Question: at which biaxial strain in the (001) plane does the mean nearest-neighbour distance of Al3GaSb4 (P-43m) reach 2.669 Å, within 0.002 Å? Calculations with PBEsol in ABINIT are used to find out. Runs can be done only at -2, -1, 0, +1 and +2 %.

The first setting tried is -2 %, which gives 2.641 Å. Stretching a crystal usually moves its atoms apart. With the value too low, that points to 0 % as the next setting. Result: 2.659 Å. A straight line through the last two runs reaches the target at about +1.1 %. The nearest available setting is +1 %, which gives 2.668 Å. Close enough to 2.669 Å. Stopped after three runs.